### Searching among crystals of two elements for a target volume per atom

Which of 14 crystals of two elements has a volume per atom of 9.82 Å³, to within 0.60 Å³? We calculate the volume per atom with r2SCAN+rVV10 in the unnamed plane-wave code, one candidate at a time. We already have the mean atomic mass for all candidates. These values are listed here.

| candidate | structure | mean atomic mass (u) |
|---|---|---|
| CdTe | zinc blende | 120 |
| NaH | rock salt | 12 |
| MoS2 | 2H-MoS2 type | 53 |
| MoTe2 | 2H-MoS2 type | 117 |
| V2O5 | C2/c | 26 |
| GaN | zinc blende | 42 |
| NiTe2 | CdI2 type | 105 |
| MgH2 | rutile | 9 |
| GaP | zinc blende | 50 |
| MoS2 | P6_3/mmc | 53 |
| La2O3 | P-3m1 | 65 |
| ZnS | zinc blende | 49 |
| Al2O3 | C2/c | 20 |
| TiAl | WC type | 37 |

Earlier results for crystals of two elements show that those with a higher mean atomic mass mostly have a larger volume per atom. This guides the choice of the next candidate.

1. The search begins with Al2O3, which gives 11.45 Å³.
2. The result lies above the target. We therefore move to NaH, with a lower mean atomic mass of 12 u, and obtain 13.64 Å³.
3. The result for NaH runs against the guide and away from the target, which shows that the mean atomic mass alone does not settle the matter. The search continues. To bring the value down, we pick MgH2, whose mean atomic mass of 9 u is lower. This yields 9.98 Å³.

This result is within the tolerance of the target value, so the search stops, having needed three runs.